Among 13 crystals that contain titanium, we calculate the formation energy of one candidate at a time with r2SCAN in VASP, looking for one within 0.1000 eV/atom of -0.8449 eV/atom.

Earlier calculations already give the mean nearest-neighbour distance of each candidate, as listed below.

```
candidate	mean nearest-neighbour distance (Å)
TiWO5 (I4mm)	1.8493
HfTiSi2Ge2 (F222)	2.6229
TiAlRh2 (P4/mmm)	2.6367
Ti2Mo3 (C2/m)	2.6884
TiPdGe (P4/nmm)	2.5903
TiTaVWC2 (Pm)	2.0978
TiW3 (C2/m)	2.7138
ZrHfTi2N4 (P2/m)	2.1549
Hf2Ti2NbC2N3 (Imm2)	2.1872
Y3TiO6 (P-62m)	2.0633
TiAl4Mo (P2/c)	2.7106
Ti3C2 (P6_3/mmc)	2.0910
TiW7 (Cmmm)	2.7393
```

Past results for crystals that contain titanium point the way, since a larger mean nearest-neighbour distance in these crystals has mostly come with a higher formation energy.

Our first calculation, for TiTaVWC2, gives -0.5816 eV/atom. The result is above the target, so we turn to a crystal with a smaller mean nearest-neighbour distance, namely Y3TiO6 (2.0633 Å), which gives -3.4800 eV/atom. That is too low, so the next pick has a larger mean nearest-neighbour distance: Ti3C2, at 2.0910 Å. It gives -0.8626 eV/atom. That matches the target of -0.8449 eV/atom, so this crystal is the one the search was after.